### Finding the pressure that gives Ga3InO6 (Cm) a chosen band gap

At what pressure does the band gap of Ga3InO6 (Cm) come to 3.334 eV, within 0.020 eV? I answered this with HSE06@PBE calculations in GPAW. Before these calculations, the structures were relaxed using a different method, PBE. In practice, runs were possible at the following settings and no others: 0, 2.5, 5 and 7.5 GPa.

Starting at 5 GPa gives a value of 3.546 eV. This is too high, and one run does not show which way to go, so a second run was made at 2.5 GPa. It gives 3.442 eV. A linear estimate from the last two runs puts the target at roughly -0.1 GPa, so the next run was at 0 GPa, the closest setting available. It gives 3.329 eV. Since this is within the tolerance, the search stopped at this point, having taken three runs.